This memo describes a search among 10 crystals that contain cadmium for a crystal whose minimum direct gap is 1.83 eV, within 0.05 eV. Each candidate is calculated in turn with PBEsol in SIESTA 5.4.2. Structural relaxation was done in advance with r2SCAN, and these calculations start from the relaxed structures. The table below lists the mean atomic mass of each candidate, which is already known.

| candidate | structure | mean atomic mass (u) |
|---|---|---|
| CdAg2SiSe4 | I-42m | 84.0 |
| Mg4CdO5 | I-4m2 | 29.0 |
| Cd2SeS | P3m1 | 84.0 |
| K4CdAs2 | R-3m | 59.8 |
| MgZnCd2Te4 | Pm | 103.1 |
| Ga2CdSe4 | I-4 | 81.1 |
| Cd8Te7Se | Pmm2 | 117.0 |
| Cd4Hg2SeS5 | P3m1 | 90.8 |
| Zn2CdHg2Te5 | Imm2 | 128.2 |
| Ga2CdS4 | spinel | 54.3 |

Earlier results for crystals that contain cadmium show that those with a higher mean atomic mass mostly have a smaller minimum direct gap. This guides the choice of candidates.

First, Cd4Hg2SeS5 is calculated, giving 0.15 eV.

The result is below the target. We therefore move to a crystal with a lower mean atomic mass, namely Mg4CdO5 (29.0 u), which gives 1.81 eV.

The result lies within the tolerance, which makes this the crystal the search set out to find.